Which of these 10 crystals that contain mercury has an effective hole mass of 0.682 mₑ, within 0.030 mₑ? I calculated the effective hole mass one candidate at a time with r2SCAN+D3(BJ) in VASP 6.6.1. Here is the band gap for each candidate, taken from earlier calculations.

```
candidate            band gap (eV)
ZnHgSe2 (P-4m2)              0.389
K2Hg3Ge2S8 (C2)              1.744
Cd5HgSe3S3 (P3m1)            0.770
HgSe (Pnma)                  1.194
HgPbSe2 (R3m)                0.787
K2Hg3Sn2S8 (C2)              1.605
Hg3AsSe3SI (P6_3mc)          1.621
K2Hg3Si2S8 (C2)              1.833
HgSnSe2 (R3m)                0.381
HgTe (P3_221)                0.734
```

Among crystals that contain mercury, a larger band gap has mostly gone with a larger effective hole mass in earlier results, so the search uses that as a guide.

Starting with ZnHgSe2, the calculated effective hole mass is 0.105 mₑ. Too low. Going to a larger band gap, I picked HgSe (1.194 eV), which gives 0.637 mₑ. That's too low, so next is a crystal with a larger band gap: K2Hg3Sn2S8, at 1.605 eV. It gives 0.888 mₑ. Nothing found after three runs. The goal was 0.682 mₑ, and the results point to a band gap somewhere between 1.194 eV and 1.605 eV. No candidate left to try sits in that range. The nearest value came from HgSe, with 0.637 mₑ.